## A crystal with the wanted band gap among crystals of space group Cmcm that contain oxygen

Target: a band gap of 0.888 eV, within 0.200 eV, for one of 12 crystals of space group Cmcm that contain oxygen. Calculations are done one at a time with PBEsol in GPAW 26.7.0. Known formation energy values for the candidates, from earlier calculations:

| candidate | formation energy (eV/atom) |
|---|---|
| SrZrO3 | −3.39 |
| MgAs2O5 | −1.47 |
| NaClO4 | −0.65 |
| NiHO2 | −0.93 |
| MgHf2O5 | −3.31 |
| ScBiSO2 | −1.97 |
| ScBiSeO2 | −1.95 |
| BaTe2O6 | −1.66 |
| Li4GeO4 | −1.99 |
| SrZnTeO | −1.37 |
| Ca4SbPO | −1.67 |
| HgPbO3 | −0.64 |

Guide for the choice: in earlier results for crystals of space group Cmcm that contain oxygen, a higher formation energy mostly comes with a smaller band gap. Beginning with ScBiSO2 gives 1.421 eV. To bring the value down, Ca4SbPO is chosen (formation energy −1.67 eV/atom, higher). Result: 1.000 eV. Match found. The search ends with this crystal.